Task: find the strain along [001] under uniaxial stress that brings the transverse strain of HfV3Si8 (Amm2) to -0.35 %. The result may deviate by 0.03 %. We compute with rSCAN in VASP 6.6.1. The available settings are -1.5, -0.75, +0.75 and +1.5 %. No others can be used.

A run at +0.75 % comes first. It returns -0.19 %.

The value so far is too high. We know that a crystal that is stretched in one direction usually shrinks across it. The next setting is therefore +1.5 %. It gives -0.36 %. That lies within the tolerance. The search took two runs.